The search covers 13 crystals of four elements. Maximum zone-centre phonon frequency without LO shift is calculated successively with PET-OMat-S in UPET 0.3.1 until a value within 20.00 cm⁻¹ of 151.04 cm⁻¹ is found.

For each candidate, the volume per atom from earlier calculations is listed below.

| candidate | volume per atom (Å³) |
|---|---|
| MgGeB2C (Pmn2_1) | 12.740 |
| ZnAu2SnTe4 (I-42m) | 32.657 |
| Hf2TiVO8 (P-4m2) | 10.628 |
| MnFe2CoNi8 (P4/mmm) | 11.096 |
| CaZnCd2O4 (P3m1) | 16.128 |
| BaCeNCl3 (Ima2) | 26.312 |
| ZrRuWN3 (P-6) | 11.570 |
| Cd2SnTeS2 (Imm2) | 24.811 |
| HfTa2CrW2 (C2/m) | 17.307 |
| CdSnSbN (P3m1) | 25.651 |
| HfTaNbN3 (Imm2) | 11.214 |
| ZrTiNbN3 (P3m1) | 10.911 |
| HgPbTeSe (Pmm2) | 38.931 |

Among crystals of four elements, a larger volume per atom has mostly gone with a lower maximum zone-centre phonon frequency without LO shift in earlier results, and the search uses this.

MnFe2CoNi8 is calculated first. Result: 280.61 cm⁻¹. The result exceeds the target. The next choice, CaZnCd2O4, has a larger volume per atom of 16.128 Å³ and gives 507.58 cm⁻¹. For CaZnCd2O4, the deviation from the target increased despite the trend in volume per atom. The rule of thumb does not hold in every case. Since the value is above the target, BaCeNCl3 is chosen for its larger volume per atom (26.312 Å³). Result: 607.60 cm⁻¹. BaCeNCl3 does not follow the rule of thumb: its result lies further from the target. Volume per atom alone does not determine the outcome. Since the value is above the target, HgPbTeSe is chosen for its larger volume per atom (38.931 Å³). Result: 124.18 cm⁻¹. Since the value is below the target, ZnAu2SnTe4 is chosen for its smaller volume per atom (32.657 Å³). Result: 162.52 cm⁻¹. The result matches 151.04 cm⁻¹, so this crystal is the one sought. The search ends after five runs.